At which biaxial strain in the (100) plane does the volume per atom of IrWO6 (P4/mmm) reach 13.91 Å³, within 0.02 Å³? We answer this with PBE calculations in VASP. Calculations can be done at -1, -0.5, 0, +0.5 and +1 % only.

We start at 0 %. The result is 13.79 Å³. So far the value is too low. We know that stretching a crystal usually gives it more volume. The search therefore moves to +1 % and obtains 13.96 Å³. A linear estimate from the last two runs puts the target near +0.71 %. We run at +0.5 %, the closest setting, and get 13.88 Å³. The target of 13.91 Å³ lies between the results for +0.5 % and +1 %, which are neighbouring settings. Neither result is within the tolerance. The closest is +0.5 %, with 13.88 Å³. A straight line between the two results reaches the target at about +0.69 %.

Runs, in the order they were made:

| strain (%) | volume per atom (Å³) |
|---|---|
| 0 | 13.79 |
| 1 | 13.96 |
| 0.5 | 13.88 |